Nb4CN3 (R-3m): setting the mean nearest-neighbour distance with the shear strain between [0001] and [1-100]

The question here is at which shear strain between [0001] and [1-100] the mean nearest-neighbour distance of Nb4CN3 (R-3m) reaches 2.1670 Å, within 0.0008 Å. We answer it with PET-OMAD-S calculations in UPET. The available settings are limited to 0, +1.5, +3 and +4.5 %.

Starting at +4.5 %, the result is 2.1564 Å.
The first run already used a setting at one end of the range, and its result came out too low. That leaves only the settings on one side, so the next run uses +3 %, which gives 2.1617 Å.
A straight line through the last two runs reaches the target at about +1.5 %. The nearest setting available is +1.5 %, which gives 2.1670 Å.
That is within the tolerance, so the search ends here.